The task is to find, among 16 films that contain manganese, one whose work function equals 4.30 eV to within 0.03 eV. Candidates are calculated one after another with PBE, using Quantum ESPRESSO.

For each candidate, the mean nearest-neighbour distance is already known from previous calculations:

```
candidate       crystal structure                     film  mean nearest-neighbour distance (Å)
VMnN2(11-20)                 R-3m                    5.8 Å                                1.914
V3Mn2O10(001)                   –   7 Å, Mn at the surface                                1.853
MnNi(110)               CsCl type                    6.2 Å                                2.480
BaMnO3(11-20)            P6_3/mmc                    8.6 Å                                2.056
BaMn2As2(101)              I4/mmm                   11.2 Å                                2.570
MnAlGe(100)                P4/nmm                    3.9 Å                                2.555
MnNi2Ge(110)              Heusler                    6.2 Å                                2.461
Mn3FeB4(001)                    –   8 Å, Fe at the surface                                1.932
Mn2ZnAl(110)               P4/mmm                    3.9 Å                                2.609
Mn2Fe3Co5(010)                  –  10 Å, Mn at the surface                                2.420
MnO2(100)                  rutile                    8.9 Å                                1.851
MnCu(11-20)                  R-3m                    5.1 Å                                2.515
MnCoGe(11-20)            P6_3/mmc                    6.1 Å                                2.442
MnFeCoPt(110)                P4mm                    8.2 Å                                2.483
MnSi(001)                   P2_13                    4.5 Å                                2.359
MnAl2Cu(110)               P4/mmm                    8.0 Å                                2.567
```

For films that contain manganese, earlier work suggests a general tendency: where the mean nearest-neighbour distance is larger, the work function is mostly smaller. The search makes use of this.

The first candidate is MnCoGe(11-20), whose work function comes out as 4.65 eV. Since the value is too high, the next candidate should have a larger mean nearest-neighbour distance. Mn2ZnAl(110), with 2.609 Å, gives 4.29 eV. The result identifies this crystal as the one sought, which concludes the search.